For W2TeSeS2 (P3m1), we search for the biaxial strain in the (0001) plane at which the band gap equals 0.550 eV within 0.005 eV. All runs use LDA in PySCF 2.15.1. Before these calculations, r2SCAN+D3(BJ) relaxes the crystal structures. The set of possible settings consists of -3, -2, -1 and 0 % and nothing in between.

The first run, at -1 %, gives 0.572 eV. The result lies above the target. To find the direction, we run at -2 %, which yields 0.603 eV. A linear estimate puts the target at about -0.3 %. The closest available setting is 0 %, which yields 0.549 eV. That is close enough to the target 0.550 eV, and the search ends. It takes three runs in total.